Which of 8 crystals that contain cadmium has a density of states near the Fermi level of 0.05 states/eV per atom within 0.01 states/eV per atom? To answer this, candidates were calculated one after another using PBEsol as implemented in CP2K 2026.2. The crystal structures had previously been relaxed with r2SCAN. The candidates and their known mean atomic mass are as follows.

```
candidate          mean atomic mass (u)
Cd6Sb3As (R-3m)                   111.5
HfIn2CdO6 (P-6m2)                  61.7
Zn9Cd (Amm2)                       70.1
CeCdCuO4 (I4mm)                    54.3
In2CdGeO6 (P-6m2)                  51.1
CdCu2SiSeO3 (Cm)                   49.3
Zn2CdO3 (I4/mmm)                   48.5
ZrCd3 (I4/mmm)                    107.1
```

Previous results for crystals that contain cadmium show a general tendency for the density of states near the Fermi level to be higher when the mean atomic mass is higher, and candidates were chosen with this in mind.

1. The first candidate is Zn9Cd, for which the density of states near the Fermi level comes out at 0.25 states/eV per atom.
2. This is too high, so a crystal with a lower mean atomic mass was chosen next: Zn2CdO3, with a mean atomic mass of 48.5 u. It gives 0.05 states/eV per atom.

This is the crystal sought, identified after two runs.